Finding a crystal with a chosen band gap among crystals that contain barium

Among 12 crystals that contain barium, one with a band gap of 2.846 eV (tolerance 0.200 eV) is sought. Each candidate is calculated separately, LDA in GPAW 26.7.0. The calculations used structures previously relaxed with PBEsol.

Known mean atomic mass of each candidate:

```
candidate    structure  mean atomic mass (u)
BaLi2MgP2O8      P-3m1                    26
BaSrMn2F12        R-3m                    35
Ba2SrP2O8         R-3m                    42
Ba2MgWO6         Fm-3m                    58
Ba2VAsN4          P4mm                    57
BaMoO4          I4_1/a                    50
Ba2SnPbO6       P4/mmm                    70
BaMg2Sb2         P-3m1                    86
BaPd2Sb2        P4/mmm                   119
BaMn2As2        I4/mmm                    79
BaSrCu4O4        I-4m2                    54
BaAl2SnO6          R32                    41
```

Among crystals that contain barium, a higher mean atomic mass has mostly gone with a smaller band gap in earlier results. The search uses this to pick candidates.

The first candidate is BaMoO4. Its band gap comes out as 3.930 eV. Too high, so a crystal with a higher mean atomic mass is next: Ba2MgWO6 (mean atomic mass 58 u). It gives 2.817 eV. This crystal matches the target within the tolerance, which ends the search after two runs.